Search over biaxial strain in the (0001) plane for a target volume per atom of Ge (P6_3/mmc)

At which biaxial strain in the (0001) plane does the volume per atom of Ge (P6_3/mmc) come to 23.9 Å³, within 0.1 Å³? Runs with rev-vdW-DF2 in VASP 6.6.1 were made to find out. Only the settings 0, +1.2, +2.4 and +3.6 % were available for the runs.

The run at +2.4 % came first and gave 24.9 Å³. The result up to this point was too high, and stretching a crystal usually gives it more volume. The search therefore went on with +1.2 %, which gave 24.4 Å³. A linear estimate from the last two runs put the target at about 0.0 %. The run was made at 0 %, the nearest available, and gave 23.9 Å³. The value lay within the tolerance, which ended the search.